Target: volume per atom of 21.439 Å³ for GaCuSe2 (I-42d), within 0.010 Å³. Setting to vary: biaxial strain in the (100) plane. Calculations with r2SCAN+D4 in the unnamed code. We can compute at -0.5, 0, +0.5 and +1 % and at no other settings.

First calculation at 0 % gives 21.528 Å³.

So far the value is too high. We know that stretching a crystal usually gives it more volume. That points to −0.5 %, which gives 21.441 Å³.

This meets the target of 21.439 Å³. Done after two runs.